This example asks at which pressure the linear thermal expansion coefficient at 300 K of MoP (WC type) equals 6.0 ×10⁻⁶/K, to within 0.1 ×10⁻⁶/K. We answer it by calculations in UPET with PET-OMAD-S. Calculations are available only at the following settings: 0, 2, 4, 6 and 8 GPa.

Our starting point is 2 GPa, which gives 6.2 ×10⁻⁶/K.

Too high, then. One result alone does not show the direction, so the next run is at 4 GPa. The result is 6.0 ×10⁻⁶/K.

With this, the target of 6.0 ×10⁻⁶/K is met within the tolerance, and the search is complete.